Finding the biaxial strain in the (001) plane that gives V6GaSi (Pm-3) the right density

The question is which biaxial strain in the (001) plane gives V6GaSi (Pm-3) a density of 6.60 g/cm³, within a tolerance of 0.02 g/cm³. Each step is a calculation with PBEsol, carried out in VASP. Because runs can only be performed at -4.5, -3, -1.5 and 0 %, the question comes down to choosing among these settings.

To begin with, a run at 0 % gives 6.50 g/cm³. So far the result is too low. Physics offers a guide here: stretching a crystal usually lowers its density. Following that hint, the next run uses -3 % and yields 6.70 g/cm³. A straight line through the last two runs reaches the target at about -1.5 %. The nearest available setting is -1.5 %, which gives 6.59 g/cm³. The run at -1.5 % gives 6.59 g/cm³, close enough to 6.60 g/cm³. The search is complete.

The table below lists every run described above, in the order in which it was carried out.

| strain (%) | density (g/cm³) |
|---|---|
| 0 | 6.50 |
| -3 | 6.70 |
| -1.5 | 6.59 |